Among 13 films that contain titanium, we look for one with a work function of 3.811 eV within 0.060 eV, calculating candidates one at a time with PBE in VASP. Values of mean nearest-neighbour distance for all candidates, taken from earlier calculations, are as follows.

| candidate | crystal structure | film | mean nearest-neighbour distance (Å) |
|---|---|---|---|
| TiTa2C3(001) | Immm | 9.4 Å | 2.163 |
| TiNb(0001) | – | 9 Å, Nb at the surface | 2.909 |
| TiNbSi2(100) | Immm | 7.1 Å | 2.574 |
| TiMoC(100) | I-4m2 | 4.3 Å | 2.062 |
| HfTiMo2(001) | – | 10 Å, Hf at the surface | 2.666 |
| TiSiSn(001) | – | 7 Å, Sn at the surface | 2.593 |
| TiN(110) | rock salt | 7.5 Å | 2.027 |
| HfTi2TaSi4(010) | – | 10 Å, Ta at the surface | 2.502 |
| TiNbCN(11-20) | R3m | 4.6 Å | 2.090 |
| TiTaW2(010) | – | 9 Å, Ti at the surface | 2.706 |
| TiTa(0001) | – | 9 Å, Ta at the surface | 2.875 |
| TiVSi4(110) | F222 | 4.1 Å | 2.495 |
| TiO(10-10) | P-62m | 7.3 Å | 2.024 |

Previous results for films that contain titanium link a larger mean nearest-neighbour distance mostly to a larger work function, and the choice is based on this. The search begins with HfTi2TaSi4(010), with a work function of 4.275 eV. The value exceeds the target, so TiTa2C3(001), with a smaller mean nearest-neighbour distance of 2.163 Å, comes next and gives 4.122 eV. Since the result is too high, we turn to a smaller mean nearest-neighbour distance and take TiO(10-10) (2.024 Å). It gives 3.516 eV. The straight line through the last two results reaches the target near a mean nearest-neighbour distance of 2.092 Å. The nearest candidate left is TiNbCN(11-20) (2.090 Å), with 3.798 eV. This is the crystal sought, and the search ends.